At which biaxial strain in the (0001) plane does the minimum direct gap of ZnCd5S6 (R3) reach 2.52 eV, within 0.01 eV? We answer this with GLLB-SC calculations in GPAW 26.7.0. Before these calculations, we relax all crystal structures with PBEsol. The search is limited to the settings -3, -2, -1 and 0 %.

Starting at 0 %, the calculation gives 2.58 eV.

The first run uses a setting at the end of the available range and gives a value that is too high. Only settings on one side remain, so the next run uses -2 %, which gives 2.52 eV. This lies within the tolerance of the target, so the search ends here.